The question here is the strain along [010] under uniaxial stress at which Mo4TeSe4S3 (Pm) attains a transverse strain of -0.213 %, within 0.020 %, and it is answered by calculations with PET-OMAD-S+D3(BJ) in UPET. Runs could be performed at -1, -0.5, +0.5 and +1 % and at no other settings.

The search begins at +0.5 %, which gives -0.178 %. Here the value was too high, and a crystal that is stretched in one direction usually shrinks across it. The next setting chosen on that basis was +1 %, giving -0.273 %. Between +0.5 % and +1 %, which are neighbours among the available settings, the target of -0.213 % is crossed, yet both results miss the tolerance. Of these, +0.5 % comes closest at -0.178 %. Linear interpolation places the target near +0.68 %.